### Searching crystals that contain germanium for a given density

The question is which of 14 crystals that contain germanium has a density of 7.2 g/cm³, within 0.3 g/cm³. The density is calculated with PBE in CP2K, for one candidate at a time. The table below lists the mean atomic mass of each candidate. These values are already known.

| candidate | structure | mean atomic mass (u) |
|---|---|---|
| NiIrGe2 | Pmn2_1 | 99.04 |
| CoIrSiGe | Pmm2 | 87.97 |
| Ge7Sn3 | Imm2 | 86.45 |
| Ni3PtGe4 | Pm | 82.71 |
| ZrGe3O8 | P2/c | 36.43 |
| HfTiSi2Ge2 | C2 | 71.30 |
| TiPd2PtGe2 | P2/m | 100.17 |
| GeSn2C | P6_3mc | 80.52 |
| ZrSiGe2 | P3m1 | 66.14 |
| SiGe3 | R3m | 61.49 |
| Ca2VGeO6 | P4/mmm | 29.97 |
| GeC | P6_3mc | 42.32 |
| HfTa2NbCo6Ge2 | P3m1 | 94.35 |
| HfTi7Si7Ge | Pm | 48.92 |

For crystals that contain germanium, a higher mean atomic mass mostly goes with a higher density. The search uses this as a guide.

1. The search begins with HfTa2NbCo6Ge2, which gives 11.7 g/cm³.
2. The result is too high. The next candidate is SiGe3, with a lower mean atomic mass of 61.49 u. It gives 4.4 g/cm³.
3. On a straight line through the last two points, the target lies at a mean atomic mass of about 74.09 u. HfTiSi2Ge2, with 71.30 u, is nearest among those left. Its result is 7.3 g/cm³.

The value is close enough to 7.2 g/cm³. This crystal is therefore the answer.